For MgS (rock salt), the biaxial strain in the plane normal to [001] was sought at which the energy above the undeformed crystal equals 4.0 meV/atom, within 0.7 meV/atom. The answer was obtained from r2SCAN calculations in the unnamed code. The settings at which runs are possible are limited to +0.5, +1, +1.5, +2, +2.5 and +3 %.

The search was started at +2 %, where 6.9 meV/atom was obtained. So far the value is too high. The next setting, +0.5 %, was picked on the side indicated by the fact that the energy rises as the crystal is deformed further, and it gave 0.5 meV/atom. With the target between the results at +0.5 % and +2 %, the run at +1.5 %, lying between these, was made next and gave 3.9 meV/atom. The target is met at +1.5 %, where 3.9 meV/atom was obtained. Three runs were needed in all.

A complete list of the runs is given below, in chronological order.

| strain (%) | energy above the undeformed crystal (meV/atom) |
|---|---|
| 2 | 6.9 |
| 0.5 | 0.5 |
| 1.5 | 3.9 |